Finding one of the crystals of four elements with the wanted formation energy

The question for this part of the work was which of 12 crystals of four elements reaches a formation energy of -0.758 eV/atom, within 0.030 eV/atom. We answered it with PBEsol calculations in VASP, one candidate after another. As a starting point, the mean nearest-neighbour distance of each candidate, obtained in earlier calculations, is given in the table below.

```
candidate    structure  mean nearest-neighbour distance (Å)
LuTa2AlO8           P2                               1.9351
ZnAg2SnTe4        Ama2                               2.6656
SrHfCu8Ge2        Cmmm                               2.5364
Ga3InSb3P           Pm                               2.5371
Al3In2SbAs4         Cm                               2.5083
TiMo2CN2         P-3m1                               2.1256
Ta2NbW3C6           Cm                               2.2011
FeCoPdIr          Pmmm                               2.6010
AlInBN3           P2_1                               1.7326
TiGaNiRu          P4mm                               2.5464
Al2Ga3InN6       P-4m2                               1.9423
InCuSO             R3m                               2.2338
```

Within crystals of four elements, earlier results show the mean nearest-neighbour distance and the formation energy rising together for the most part, with a larger mean nearest-neighbour distance mostly meaning a higher formation energy, and this informed the order of the search.

The search opened with AlInBN3, which gave -0.795 eV/atom. Since the value lay below the target, the next candidate was LuTa2AlO8, which has a larger mean nearest-neighbour distance of 1.9351 Å, and its calculation returned -3.170 eV/atom. The result for LuTa2AlO8 moved away from the target, contrary to the rule of thumb, so the mean nearest-neighbour distance is evidently not all that counts. We continued the search from there. Since the value lay below the target, the next candidate was ZnAg2SnTe4, which has a larger mean nearest-neighbour distance of 2.6656 Å, and its calculation returned -0.110 eV/atom. Drawing a straight line through the two most recent results points to a mean nearest-neighbour distance of roughly 2.5109 Å. Among the candidates left, Al3In2SbAs4 lies closest, at 2.5083 Å, and its calculation returned -0.272 eV/atom. From a linear estimate based on the last two results we expected the target near a mean nearest-neighbour distance of 2.0364 Å, so we took TiMo2CN2, the closest remaining candidate at 2.1256 Å, and obtained -0.743 eV/atom. The search therefore stopped with this crystal as the one being looked for.